We calculate the density of 12 crystals that contain germanium one by one with PBEsol in SIESTA 5.4.2 until one reaches 6.23 g/cm³ within 0.20 g/cm³.

Each candidate comes with a known mean atomic mass, listed below.

<table>
<tr><th>candidate</th><th>mean atomic mass (u)</th></tr>
<tr><td>GeO2 (Fd-3m)</td><td>34.88</td></tr>
<tr><td>Ca2TiGeP4 (I-4)</td><td>40.57</td></tr>
<tr><td>LiTlGeF6 (F-43m)</td><td>44.22</td></tr>
<tr><td>MgCdGe (half-Heusler)</td><td>69.78</td></tr>
<tr><td>WSiGe (Cm)</td><td>94.85</td></tr>
<tr><td>Si3Ge3Sn2 (Cm)</td><td>67.45</td></tr>
<tr><td>Ni2SiGe (P2_1/m)</td><td>54.53</td></tr>
<tr><td>KLaAl2Ge2 (Pmm2)</td><td>62.87</td></tr>
<tr><td>Zr2HfGeO8 (I-42m)</td><td>46.80</td></tr>
<tr><td>SiGe2C (P-4m2)</td><td>46.34</td></tr>
<tr><td>NaGe2 (CdI2 type)</td><td>56.08</td></tr>
<tr><td>LaCu2Ge2 (I4/mmm)</td><td>82.25</td></tr>
</table>

Among crystals that contain germanium, a higher mean atomic mass mostly goes with a higher density, according to earlier results. The search uses this to pick candidates.

We start with NaGe2, which gives 3.97 g/cm³.

Too low. We therefore turn to MgCdGe, whose mean atomic mass is higher at 69.78 u, and obtain 5.30 g/cm³.

A linear estimate from the last two results suggests a mean atomic mass of roughly 79.36 u. The closest remaining candidate is LaCu2Ge2, with 82.25 u, whose calculation yielded 7.73 g/cm³.

After three runs, the search stops here. The results point to a mean atomic mass between 69.78 u and 82.25 u for the wanted crystal, yet no untried candidate lies in that interval. The nearest value comes from MgCdGe, with 5.30 g/cm³.